There are 11 crystals that contain selenium to choose from, and the aim is a formation energy of −0.273 eV/atom, within 0.040 eV/atom. Each candidate's formation energy is computed separately at the PBE+D3(BJ) level in VASP. Previous calculations provide the volume per atom for all of the candidates. These values are given below.

\begin{tabular}{lrr}
\hline
candidate & structure & volume per atom (Å³) \\
\hline
Nb3SeS5 & Cm & 18.913 \\
TiMoSe4 & P-6m2 & 20.299 \\
Ge5Se9S & P3m1 & 21.983 \\
Al2Tl2Se3S & P3m1 & 26.205 \\
Sn4SeS7 & Pm & 22.945 \\
VSn2Te3Se3 & P3m1 & 25.659 \\
GaSb3Te2Se4 & R3m & 26.460 \\
NbAuSe2O7 & Cmcm & 14.196 \\
Sn5SeS9 & P3m1 & 22.817 \\
GaAgTeSe & P-6m2 & 25.797 \\
TiSn4Se2S8 & P3m1 & 22.308 \\
\hline
\end{tabular}

For crystals that contain selenium, previous results indicate that the formation energy tends to be higher when the volume per atom is larger. This tendency informs which candidate is tried.

1. The calculation for Sn5SeS9, the first candidate, yields −0.509 eV/atom.
2. The next candidate, VSn2Te3Se3, has a larger volume per atom, namely 25.659 Å³, since the last result was too low. Its value is −0.251 eV/atom.

This crystal therefore meets the requirement, and the search is complete.